Calculations with PBEsol in Quantum ESPRESSO were made to find at which pressure the minimum optical phonon frequency of Ti3AlN (Pm-3m) would come to 132.7 cm⁻¹, with a tolerance of 0.5 cm⁻¹. No settings other than 0, 1.5, 3 and 6 GPa could be used for the runs.

The value obtained in the first run, at 0 GPa, was 122.1 cm⁻¹. A value that was too low came from the first run, which had used the outermost setting. This left settings on a single side, and the run with 1.5 GPa that came next gave 124.7 cm⁻¹. A straight line through the last two runs reached the target at about 6.1 GPa. The nearest available setting was 6 GPa, which gave 132.5 cm⁻¹. It fell within the tolerance, so the search stopped at this point.

The complete record of runs, in the order in which they were made, is given in the following table.

| pressure (GPa) | min. optical phonon at Γ (cm⁻¹) |
|---|---|
| 0 | 122.1 |
| 1.5 | 124.7 |
| 6 | 132.5 |